Searching crystals of three elements for a target mean nearest-neighbour distance

Which of these 12 crystals of three elements has a mean nearest-neighbour distance of 2.64 Å, within 0.04 Å? The mean nearest-neighbour distance is calculated for one candidate at a time with LDA in SIESTA 5.4.2. The mean atomic mass of every candidate is already known and listed below.

| candidate | mean atomic mass (u) |
|---|---|
| Ca2SiO4 (I4/mmm) | 25 |
| Ge2SeS (R-3m) | 64 |
| In2CoNi (P4/mmm) | 87 |
| V6SbN2 (P312) | 51 |
| ScAlO3 (I4/mcm) | 24 |
| SiGe2P4 (P2_1/m) | 42 |
| ZrSi3C4 (P3m1) | 28 |
| PtIrSi2 (Pmn2_1) | 111 |
| TiInNi2 (Heusler) | 70 |
| NaLi2Pb (Heusler) | 61 |
| MgSn3O4 (Pmm2) | 56 |
| Pb3TeS2 (I4/mmm) | 136 |

For crystals of three elements, the mean atomic mass and the mean nearest-neighbour distance have mostly risen together in earlier results. So we pick candidates with that in mind. First up is ScAlO3, with a mean nearest-neighbour distance of 1.89 Å. That is too low, so next is a crystal with a higher mean atomic mass. This is In2CoNi, at 87 u, and it gives 2.65 Å. This crystal meets the target, and we stop.